**AlSb (zinc blende): finding the right share of Sb replaced by P for a target lattice parameter a**

So for AlSb (zinc blende), we're looking for the share of Sb replaced by P where the lattice parameter a comes out at 6.1838 Å, within 0.0400 Å. The runs are PBE+D3(BJ), done in CP2K. The choices are 0, 25, 50, 75 and 100 %. Those are the only settings we can run.

We start at 50 %. That gives 5.8045 Å. We're below the target. Which way to move? One run can't say. So we try 0 %, and get 6.1662 Å. Close enough to 6.1838 Å. We can stop.